At what strain along [0001] under uniaxial stress does the product of resistivity and mean free path of Sc (hcp) reach 8.500 ×10⁻¹⁶ Ω m², within 0.008 ×10⁻¹⁶ Ω m²? Calculations with PBEsol in the unnamed plane-wave code answer this. For this search, the available settings are -4.5, -3, -1.5 and 0 %. Values in between cannot be calculated.

The search begins at 0 %, with a result of 8.633 ×10⁻¹⁶ Ω m².
At the end of the range, the first run gave a value that is too high. That leaves settings on one side only. Next is -1.5 %, which gives 8.567 ×10⁻¹⁶ Ω m².
A straight line through the last two runs reaches the target near -3.0 %. The closest available setting is -3 %. It gives 8.504 ×10⁻¹⁶ Ω m².
Close enough. The target of 8.500 ×10⁻¹⁶ Ω m² is reached, and the search ends after three runs.